**In2Au (antifluorite): setting density by pressure**

In2Au (antifluorite): the pressure that gives a density of 10.15 g/cm³ within 0.05 g/cm³ is sought. Each run uses PBEsol in the unnamed code. The available settings are 0, 2, 4 and 8 GPa, and no others can be run.

The starting run, at 8 GPa, yields 11.09 g/cm³. Current result: too high. Because pressure raises the density, 2 GPa is the setting to try next. The run gives 10.43 g/cm³.

Drawing a line through the last two results gives about -0.5 GPa. At 0 GPa the result is 10.16 g/cm³. This is within tolerance of the target, so the search ends.